The aim was to find the biaxial strain in the (001) plane at which the strain normal to the plane of CsI (rock salt) came to 0.5 %, within 0.1 %. The runs used PBE+D3(BJ) in CP2K 2026.2. Only a fixed set of settings was available for the simulations: -3, -1.5, +1.5 and +3 %.

At -1.5 %, the starting point, the result was 0.2 %.

With the current value too low, the search drew on a basic fact: a crystal that is stretched in a plane usually gets thinner across it. Following it, the next run was made at -3 % and gave 0.5 %. The value was within the tolerance of the target, which ended the search after two runs.